# Share of Nb replaced by Hf as a handle on the density of Nb2C (CdI2 type)

We look for the share of Nb replaced by Hf at which Nb2C (CdI2 type) has a density of 7.87 g/cm³, within 0.20 g/cm³, using PBEsol in GPAW 26.7.0. We can run the calculations at 0, 33.3, 50, 83.3 and 100 %, and at no other settings.

The first run, at 83.3 %, gives 12.05 g/cm³. Too high so far, and with one point the direction is unknown. The run at 33.3 % gives 9.79 g/cm³. The last step went the right way but not far enough, so we go further, to 0 %. It gives 7.96 g/cm³. The result lies within the tolerance, and the search is done after three runs.